Among 12 crystals of space group P4/nmm that contain fluorine, which one has a minimum direct gap of 2.829 eV, within 0.200 eV? I find out with HSE06@PBE calculations in GPAW, one crystal at a time. All calculations start from structures relaxed with another method, r2SCAN.

The mean atomic mass of each candidate is already known and listed below.

| candidate | mean atomic mass (u) |
|---|---|
| YOF | 41.3 |
| BaClF | 63.9 |
| PbClF | 87.2 |
| BaCdSbF | 97.6 |
| SnClF | 57.7 |
| BaBrF | 78.7 |
| SrAgSF | 61.6 |
| CaZnBiF | 83.4 |
| CaClF | 31.5 |
| GeClF | 42.4 |
| BaCdPF | 74.9 |
| BaIF | 94.4 |

Earlier results for crystals of space group P4/nmm that contain fluorine show that those with a higher mean atomic mass mostly have a smaller minimum direct gap. I use this to choose the next candidate.

Starting with CaClF, I find 7.398 eV.

This is too high, so I take a crystal with a higher mean atomic mass next: CaZnBiF, whose mean atomic mass is 83.4 u. It gives 0.705 eV.

The last two results, joined by a straight line, point to a mean atomic mass of about 66.9 u. I pick BaClF, the nearest remaining candidate with 63.9 u, which gives 6.869 eV.

A straight line through the last two results puts the target at a mean atomic mass of about 76.7 u. Of the candidates left, BaCdPF comes nearest (74.9 u), and it gives 1.863 eV.

At this point I have to report that the search found nothing. From the rule I followed and the results collected, the mean atomic mass of the wanted crystal should lie between 63.9 u and 74.9 u. No candidate still on my list has a mean atomic mass in that range. For comparison, the closest result was BaCdPF's, 1.863 eV.